At which strain along [001] under uniaxial stress does BaZr2PbO6 (P4/mmm) reach a band gap of 4.84 eV, within 0.01 eV? HSE06@PBE calculations in GPAW answer this. The crystal structures were relaxed beforehand with PBEsol. Only the settings -1.6, -0.8, 0, +0.8 and +1.6 % are available for runs.

The run at 0 % comes out at 4.74 eV.
The value falls short of the target. A second run at −0.8 %, to find the direction, gives 4.80 eV.
Drawing a straight line through the last two results gives roughly −1.33 %. The closest setting, −1.6 %, yields 4.84 eV.
The target of 4.84 eV is met within the tolerance, and the search stops here.

Each run described so far appears below, first to last.

```
strain (%)  band gap (eV)
0                    4.74
−0.8                 4.80
−1.6                 4.84
```